# Targeting a given maximum zone-centre phonon frequency without LO shift within crystals that contain tungsten

Among 16 crystals that contain tungsten, we seek one whose maximum zone-centre phonon frequency without LO shift is 213.01 cm⁻¹ within 20.00 cm⁻¹, calculating candidates one by one with PBE in SIESTA.

The following table collects the volume per atom of each candidate from earlier calculations.

| candidate | structure | volume per atom (Å³) |
|---|---|---|
| WMo | Cmmm | 16.04 |
| WMo2Si6 | C222 | 13.66 |
| MnWO4 | Cmmm | 11.31 |
| TiNbW2O8 | Pmmm | 11.39 |
| WN | wurtzite | 11.93 |
| HfWO4 | P4/mmm | 10.57 |
| WO3 | P6/mmm | 15.30 |
| VWCO | P3m1 | 11.73 |
| TiW | Cmmm | 16.28 |
| TaNb2W | F-43m | 17.54 |
| HfWS8 | P422 | 19.38 |
| WSnS5 | I4mm | 32.10 |
| WO3 | ReO3 type | 14.01 |
| ReW | CsCl type | 15.68 |
| CoRu2W | P4/mmm | 13.54 |
| W3P2C | R32 | 13.38 |

For crystals that contain tungsten, earlier results link a larger volume per atom with a lower maximum zone-centre phonon frequency without LO shift in most cases, which indicates where to look next. WMo comes first and gives 245.41 cm⁻¹. A value that is too high calls for a larger volume per atom, so TaNb2W, whose volume per atom is 17.54 Å³, is calculated next, giving 227.04 cm⁻¹. This is the crystal sought, and the search ends.